Task: find which of 9 crystals that contain indium has a minimum direct gap of 0.43 eV, within 0.08 eV. Minimum direct gap is calculated one candidate at a time with revPBE in FLEUR. The calculations used structures previously relaxed with PBEsol.

Mean atomic mass is already known for each candidate:

| candidate | structure | mean atomic mass (u) |
|---|---|---|
| In6AsP5 | P3m1 | 76.56 |
| ZnIn2O4 | spinel | 51.29 |
| InAlN2 | P4/mmm | 42.45 |
| ScInN2 | P-4m2 | 46.95 |
| Al2InAsP2 | P3m1 | 50.94 |
| InCuO2 | R-3m | 52.59 |
| YSc4InN6 | Pm | 38.97 |
| ScAl2InO6 | P-3m1 | 30.97 |
| Sc4GaInN6 | Pm | 37.37 |

Earlier results for crystals that contain indium mostly pair a higher mean atomic mass with a smaller minimum direct gap. The next candidate is chosen on that basis.

The search starts with Sc4GaInN6: minimum direct gap is 1.13 eV. To bring the value down, ScInN2 (mean atomic mass 46.95 u, so higher) is tried: 2.02 eV. The rule of thumb fails for ScInN2: its result is further from the target. Factors besides mean atomic mass play a part. In6AsP5 follows, chosen for its higher mean atomic mass of 76.56 u. Result: 0.45 eV. The target is met within the tolerance, and this crystal ends the search.